Using MACE-MPA-0+D3(BJ) in MACE, I calculate the bulk modulus of one candidate at a time, looking among 9 crystals that contain hafnium for a value of 78 GPa within 6 GPa. I start from the formation energies of the candidates, which earlier calculations provide:

| candidate | formation energy (eV/atom) |
|---|---|
| HfTiAs2Br2 (Pm) | −0.8960 |
| KScHf2O6 (Amm2) | −3.3430 |
| Zr2HfSnO8 (C222) | −3.1374 |
| ZrHfTi6O16 (P1) | −3.3058 |
| HfO2 (fluorite) | −3.7471 |
| ZrHfTi2S8 (Pm) | −1.4707 |
| Mg4HfTiS8 (P222_1) | −1.5035 |
| Hf4Ti2SiGeO16 (P-4m2) | −3.2644 |
| HfO2 (P4_2/nmc) | −3.7658 |

Within crystals that contain hafnium, earlier results link a higher formation energy to a lower bulk modulus in most cases. I let this steer the search.

I start with Hf4Ti2SiGeO16, which gives 213 GPa.

That is too high, so I turn to a crystal with a higher formation energy: ZrHfTi2S8, at −1.4707 eV/atom. It gives 81 GPa.

That puts it within the tolerance of the target, so this is the crystal sought, found after two runs.